How to find the strain along [1-100] under uniaxial stress that gives BN (wurtzite) a wanted maximum zone-centre phonon frequency without LO shift

Here we search for the strain along [1-100] under uniaxial stress that gives BN (wurtzite) a maximum zone-centre phonon frequency without LO shift of 1103.69 cm⁻¹, with a tolerance of 1.00 cm⁻¹, by running PBE calculations in Quantum ESPRESSO. Runs are available at -2.4, -1.2, 0, +1.2 and +2.4 % and at no other settings.

To begin, we try -1.2 %. The result is 1117.55 cm⁻¹.

Since the value is too high and one run gives no direction, we probe at 0 %. This gives 1110.43 cm⁻¹.

From a linear estimate through the last two runs we get about +1.1 %, so we run at the nearest available setting, +1.2 %. It gives 1104.19 cm⁻¹.

This is within the tolerance of the target, so the search ends here after three runs.

To close this part, the following table gathers all the runs in the order they were carried out.

| strain (%) | max. phonon at Γ, no LO shift (cm⁻¹) |
|---|---|
| -1.2 | 1117.55 |
| 0 | 1110.43 |
| 1.2 | 1104.19 |